**Finding the pressure at which MgCdSeS (P3m1) has a desired volume per atom**

This study addressed the pressure required for a volume per atom of 23.6 Å³ in MgCdSeS (P3m1), within 0.1 Å³. The volume per atom was calculated with AM05 using SIESTA 5.4.2. Only the settings 0, 1.5, 3 and 6 GPa were available for the calculations.

The starting point was 1.5 GPa, with a result of 25.3 Å³. The value obtained so far was too high. Since pressure lowers the volume per atom, the search moved to 6 GPa, which gave 23.6 Å³. With this value within the tolerance, the search ended.